## Matching a wanted formation energy among crystals that contain barium

Using PBE in GPAW, I searched 10 crystals that contain barium for a formation energy of -0.51 eV/atom, within 0.10 eV/atom, one calculation at a time. Before choosing, it helps to look at the volume per atom of the candidates, which earlier calculations have already supplied. The table below gathers them.

| candidate | structure | volume per atom (Å³) |
|---|---|---|
| BaSrHf2O6 | P4/mmm | 14.66 |
| BaCaYNbO6 | F-43m | 14.87 |
| BaPd2As2 | C2/m | 21.95 |
| BaTiAl2O6 | R32 | 11.19 |
| Ba3ZnP2O | P4/mmm | 31.80 |
| BaMg2 | P6_3/mmc | 33.80 |
| BaCd3O4 | Pm-3m | 15.89 |
| BaTiH2S2 | Pmm2 | 15.44 |
| BaZrO3 | cubic perovskite | 15.09 |
| Ba2ZrVO6 | P4/mmm | 13.80 |

To pick the next candidate, I leaned on a pattern seen in earlier results for crystals that contain barium: where the volume per atom is larger, the formation energy is mostly higher as well.

The search opens with Ba2ZrVO6, whose formation energy turns out to be -2.92 eV/atom. That is too low, so next comes a crystal with a larger volume per atom: Ba3ZnP2O, with 31.80 Å³. It gives -1.24 eV/atom. Falling short of the target, I turned to a crystal with a larger volume per atom, BaMg2 at 33.80 Å³. It gives -0.09 eV/atom. After three runs, the search ends without a match. Going by the results so far and the rule I used to steer the search, the crystal I was after should have a volume per atom between 31.80 Å³ and 33.80 Å³. Yet none of the candidates I had not tried falls in that range. The closest I came was BaMg2, at -0.09 eV/atom.